Finding the biaxial strain in its plane that gives Sn4TeSe3 (single layer) a target minimum direct gap

At which biaxial strain in its plane does the minimum direct gap of Sn4TeSe3 (single layer) reach 1.124 eV, within 0.007 eV? This is answered here by calculations with LDA in PySCF. All geometries had been relaxed with HSE06 prior to the calculations reported here. For reference, the available settings are 0, +0.75, +1.5 and +2.25 %, and no others.

A first run is made at 0 %. The result is 0.984 eV. Since the first run already used the outermost setting and fell short, only one side of the range is left to try. With +0.75 %, the value comes out at 1.034 eV.

A linear estimate from the last two runs puts the target near +2.10 %. The closest setting that can be used is +2.25 %, and it gives 1.125 eV. The result meets the target within the tolerance, which ends the search after three runs.